**Searching among crystals that contain silver for a chosen minimum direct gap**

The search covers 12 crystals that contain silver, with the goal of a minimum direct gap of 0.8 eV within 0.1 eV. One candidate at a time is calculated with TASK, run in GPAW. The crystal structures used here had been relaxed beforehand with r2SCAN. For all candidates, the mean atomic mass is known in advance, as shown below.

| candidate | structure | mean atomic mass (u) |
|---|---|---|
| AlAgS2 | R-3m | 49.74 |
| Cs2AgBiBr6 | Fm-3m | 106.21 |
| AgBSe2 | I-42d | 69.16 |
| GaAgTe2 | I-42d | 108.20 |
| MgAg2SnSe4 | I-42m | 84.33 |
| Ag2Te | Cmcm | 114.45 |
| Ba2AgSb | Heusler | 126.07 |
| LiScAg2Cl6 | Fm-3m | 48.03 |
| Ag3AsO3 | R3c | 63.79 |
| GaAgHg2Se3S | Cm | 105.97 |
| MgAg2SnS4 | I-42m | 60.87 |
| AgP2 | P2_1/c | 56.61 |

Among crystals that contain silver, a higher mean atomic mass has mostly gone together with a smaller minimum direct gap in earlier results, and the search uses this as a guide.

The search starts with MgAg2SnS4. Its calculated minimum direct gap is 1.7 eV.

The result lies above the target, so the next choice is MgAg2SnSe4, with a higher mean atomic mass of 84.33 u. This gives 1.1 eV.

As the result exceeds the target, we turn to a crystal with a higher mean atomic mass, namely GaAgHg2Se3S (105.97 u), which yields 0.8 eV.

Its result matches the target of 0.8 eV within the tolerance, so the search stops after three runs with this crystal.